Task: among 12 crystals of space group I4/mmm, find one with a minimum direct gap of 1.4 eV, within 0.2 eV. Each candidate is calculated in turn with HSE06 in VASP. The table below gives the volume per atom for each candidate. The values come from earlier calculations.

| candidate | volume per atom (Å³) |
|---|---|
| Ca2HfSe4 | 27.84 |
| Ca2SnO4 | 13.72 |
| Bi2TeO2 | 20.05 |
| Ca2HfO4 | 14.06 |
| ZrPb2O4 | 15.66 |
| Rb2Li2Br2O | 24.60 |
| Ca2ZrO4 | 14.37 |
| HfPb2Se4 | 28.73 |
| Ba2HfSe2S2 | 28.59 |
| Ba2ZrO4 | 16.80 |
| Ba2HfSe4 | 30.96 |
| BaO2 | 16.54 |

We choose by volume per atom. For crystals of space group I4/mmm, a larger volume per atom has mostly gone with a smaller minimum direct gap.

We begin with Bi2TeO2 and get 1.7 eV. Too high. Next is Rb2Li2Br2O, whose volume per atom is larger (24.60 Å³). The result is 3.4 eV. The rule of thumb did not hold for Rb2Li2Br2O. Its result moved away from the target. The volume per atom is not all that counts. The search goes on. To bring the value down, the next crystal needed a larger volume per atom. I took Ba2HfSe4, with 30.96 Å³, and the result was 1.4 eV. This crystal fits. The search stops here.